Runs with PBE in CP2K are used to find the thickness of a film with (110) faces at which InSb (zinc blende) reaches an ionisation energy of 4.470 eV. A deviation of up to 0.004 eV is accepted. The runs are limited to 7, 9.4, 11.7 and 14.1 Å.

The first run, at 7 Å, gives 4.554 eV. The first run at an extreme setting gave a value that was too high. This leaves settings on one side only. We therefore try 11.7 Å. The result is 4.480 eV. The direction was right, the step too short. So we continue to 14.1 Å. The result is 4.469 eV. This is within the tolerance of the target, 4.470 eV. The search ends here, after three runs.